Task: find the strain along [1-100] under uniaxial stress at which the density of NaInSe2 (R-3m) reaches 5.143 g/cm³ within 0.006 g/cm³, using PBEsol calculations in VASP 6.6.1. The available settings are -1.2, 0, +1.2 and +2.4 %, and no others.

First, at 0 %, the result is 5.158 g/cm³. Because stretching a crystal usually lowers its density, a value that is too high calls for +1.2 %. Result: 5.130 g/cm³. Result: no setting found. 5.143 g/cm³ falls between the values for 0 % and +1.2 %. Closest: +1.2 % (5.130 g/cm³). Straight-line estimate: about +0.6 %.